In-plane stress of SrH2 (fluorite) as a function of biaxial strain in the (111) plane

The question here is at which biaxial strain in the (111) plane the in-plane stress of SrH2 (fluorite) reaches 1.942 GPa, within 0.200 GPa. We answer it with calculations using SevenNet-0+D3(BJ) in SevenNet. Keep in mind that runs exist for -2.4, -1.2, +1.2 and +2.4 % only.

We start at +1.2 %, which gives 0.962 GPa. The value so far is too low. Since more stretching needs more tensile stress, the next run moves to +2.4 %, which gives 1.916 GPa. This is within the tolerance, so the search stops here.